One at a time, 11 crystals that contain oxygen are calculated with mBJ in VASP until one reaches an effective hole mass of 0.835 mₑ, within 0.080 mₑ. Structures come from a prior relaxation with r2SCAN. The table lists the minimum direct gap for each candidate, taken from earlier calculations.

| candidate | structure | minimum direct gap (eV) |
|---|---|---|
| Zr2HfTiO8 | I-42m | 4.5 |
| NbPb2BiO6 | I4/m | 2.4 |
| InPO4 | Cmmm | 3.0 |
| NbAlPb2O6 | Amm2 | 1.9 |
| SiSn3O8 | R-3 | 2.8 |
| BiSbO4 | Cmmm | 2.9 |
| Al2O3 | Ia-3 | 7.5 |
| SrAl2SnO6 | R32 | 2.0 |
| BaTi2SnO6 | Amm2 | 2.2 |
| NbPb2AsO6 | Pmm2 | 1.3 |
| Mg4ZnHgO6 | P-3m1 | 2.0 |

Among crystals that contain oxygen, earlier results link a larger minimum direct gap to a larger effective hole mass in most cases. The search uses this.

1. Candidate one is InPO4, at 1.888 mₑ.
2. The value exceeds the target, which points to a smaller minimum direct gap. NbPb2AsO6, with 1.3 eV, gives 0.288 mₑ.
3. By a linear estimate from the last two results, the target lies near a minimum direct gap of 1.9 eV. The closest candidate left is NbAlPb2O6 (1.9 eV), which yields 0.599 mₑ.
4. A linear estimate gives a minimum direct gap of about 2.4 eV for the target. Among those left, NbPb2BiO6 with 2.4 eV is closest, and its value is 0.454 mₑ.
5. The result for NbPb2BiO6 moved away from the target, against the rule of thumb, so the minimum direct gap is not all that counts. The search goes on. Since the result lies below the target, BiSbO4 comes next, with a larger minimum direct gap of 2.9 eV. Its value is 0.822 mₑ.

This crystal is the one sought, and the search ends.